In this example we search among 9 crystals that contain lead. The goal is an effective electron mass of 0.19 mₑ, within 0.02 mₑ. We run WC calculations in SIESTA, one candidate after another. Keep in mind how the structures were prepared. They were relaxed earlier with r2SCAN. The next table shows one known value per candidate. It is the band gap, taken from earlier calculations.

```
candidate	structure	band gap (eV)
PbTiO3	Amm2	1.945
Si4GePbN8	Pm	1.754
Mg4PbSe2S3	I4mm	1.004
HfPbO3	Amm2	2.565
SiPbO3	Amm2	1.308
CaSn2PbO6	I-42m	1.454
PbZrO3	Amm2	2.571
NbRhPb	half-Heusler	0.748
BaSn2PbO6	P4/mmm	0.751
```

For crystals that contain lead, a larger band gap mostly goes with a larger effective electron mass. Earlier results show this. It helps us pick the next candidate.

The search starts at SiPbO3. There the effective electron mass is 0.22 mₑ. This result is too high. So we pick a crystal with a smaller band gap. We choose Mg4PbSe2S3, whose band gap is 1.004 eV. It gives 0.37 mₑ. The result for Mg4PbSe2S3 moved away from the target. This goes against the rule of thumb. So the band gap is not all that counts. We continue the search. As the result is above the target, NbRhPb was chosen next for its smaller band gap (0.748 eV). This gives 0.20 mₑ. This crystal is the one we wanted. The search ends after three runs.